Aim of this experiment: find, among 12 crystals of space group Pm, one with a maximum zone-centre phonon frequency without LO shift of 324.89 cm⁻¹ (tolerance 30.00 cm⁻¹). Method: PET-MAD-S 1.6 in UPET, one candidate after the other. We begin from values obtained in earlier calculations. The mean nearest-neighbour distance of each candidate is shown below.

```
candidate    mean nearest-neighbour distance (Å)
Si2Ge3SnN8                                 1.798
Zr3TaSi2Ge2                                2.605
Zr2TiPdSi4                                 2.508
Cu3Ag2PdSn2                                2.723
HfNb3Si2Ge2                                2.550
Ti2PtMoSi4                                 2.466
Al2InSbN4                                  1.953
MgHg3SeS3                                  2.534
Cu2AgAu3Sn2                                2.683
Pt2WMo                                     2.747
Ga2In2Sb3As                                2.606
HfWO5                                      1.895
```

Previous results for crystals of space group Pm suggest a rule we can use here: a larger mean nearest-neighbour distance mostly comes with a lower maximum zone-centre phonon frequency without LO shift. We pick candidates accordingly.

We start with HfWO5 and obtain a maximum zone-centre phonon frequency without LO shift of 913.83 cm⁻¹.

Since we are above the target, we move to a larger mean nearest-neighbour distance. Zr3TaSi2Ge2, at 2.605 Å, gives 350.84 cm⁻¹.

Zr3TaSi2Ge2 meets the target of 324.89 cm⁻¹ with 350.84 cm⁻¹. The search took two runs.